The task is to find, among 12 crystals of space group Pmn2_1, one with a band gap of 2.995 eV within 0.100 eV. Each candidate is calculated in turn with HSE06@PBE in GPAW 26.7.0. The crystal structures were relaxed beforehand with another method, PBEsol.

Already available for every candidate is its mean atomic mass:

| candidate | mean atomic mass (u) |
|---|---|
| LiGaS2 | 35 |
| Zn2SeS | 60 |
| MgTa2O6 | 54 |
| Sr2Li2TeC | 55 |
| MgCdSn2O6 | 47 |
| ZnBeO2 | 27 |
| Ba2CdHgS4 | 89 |
| MgCd2S3 | 58 |
| La2SeSO | 81 |
| Ba2CdHgO4 | 81 |
| AlGaO3 | 29 |
| In2TeS | 97 |

Guide for the choice: in earlier results for crystals of space group Pmn2_1, the band gap is mostly smaller where the mean atomic mass is higher.

Candidate one, AlGaO3, has a band gap of 4.335 eV. Too high. Next is MgTa2O6, chosen for its higher mean atomic mass of 54 u, and it gives 5.058 eV. The rule of thumb fails for MgTa2O6, whose result moved away from the target. Since mean atomic mass does not settle it alone, the search goes on. Since the value is too high, the search moves to a higher mean atomic mass. The choice is Ba2CdHgS4 (89 u), which gives 2.396 eV. Below the target: a lower mean atomic mass is needed, and La2SeSO, at 81 u, gives 2.991 eV. This is the crystal that was looked for, so the search ends here.